Using MACE-MPA-0+D3(BJ) in MACE 0.3.16, we search for the share of Te replaced by Se at which the lattice parameter b of TeO3 (Pnma) equals 7.3124 Å within 0.0200 Å. In this exercise, calculations are limited to 0, 25, 50, 75 and 100 %.

At 25 %, the first calculation gives 7.2227 Å. This value is below the target. With only one point, the direction is not yet clear, so we try 50 % next and get 7.1314 Å. Fitting a straight line through the last two runs gives about 0 % for the target. The next run is therefore at 0 %, the nearest available setting, and gives 7.3088 Å. We are within the tolerance now, so the search stops here after three runs.